In this example we want to find the biaxial strain in the (0001) plane at which the volume per atom of NbN (WC type) comes to 10.68 Å³, within 0.04 Å³. We answer this with calculations using PET-MAD-S 1.6 in UPET 0.3.1. Only -4.5, -3, -1.5 and 0 % are available as settings for the runs, and any answer must be chosen from among them.

The first run is made at 0 % and gives a value of 10.96 Å³. Since the result so far is too high and since stretching a crystal usually gives it more volume, the sensible next step is -3 %. Running it gives 10.43 Å³. If we draw a straight line through the two most recent results, it meets the target near -1.6 %. We therefore run at -1.5 %, the closest available setting, and get 10.69 Å³. That result is close enough to the target, 10.68 Å³, and the search ends after three runs.

Before moving on, let us collect the runs we have just described in one table, keeping the order in which they were done.

| strain (%) | volume per atom (Å³) |
|---|---|
| 0 | 10.96 |
| -3 | 10.43 |
| -1.5 | 10.69 |